At what pressure does the maximum zone-centre phonon frequency without LO shift of ZnS (zinc blende) reach 285.8 cm⁻¹, to within 2.0 cm⁻¹? Calculations with PBE in Quantum ESPRESSO answer the question. Only certain settings are open to the calculations here, namely 0, 2, 4 and 6 GPa.

We begin at 0 GPa, which yields 262.8 cm⁻¹. The search began at an extreme setting, and the result came out too low. That leaves settings on one side only. Trying 2 GPa next gives 275.2 cm⁻¹. Drawing a straight line through the two most recent results puts the target near 3.7 GPa. We run at 4 GPa, the closest setting on offer, and get 286.6 cm⁻¹. That is within the tolerance, so the search stops here.